## AlAs (zinc blende): determination of the pressure that yields a target band gap

For AlAs (zinc blende), the pressure is varied until the band gap comes within 0.01 eV of 1.92 eV, with each setting calculated in VASP 6.6.1 at the G0W0@PBE level. Relaxed structures from PBEsol served as input for the calculations reported here. Only the settings 0, 2, 4 and 6 GPa are available for runs.

At 0 GPa, a value of 2.02 eV is obtained in the first run. Because the first run was placed at the end of the available range and its value was too high, the search is restricted to the settings on one side. The next run uses 2 GPa, and 1.99 eV is obtained. From a linear estimate based on the last two results, the target is expected near 6.7 GPa. The closest setting that can be used is 6 GPa, where 1.92 eV is obtained. This is within the tolerance around the target of 1.92 eV, and the search is ended after three runs.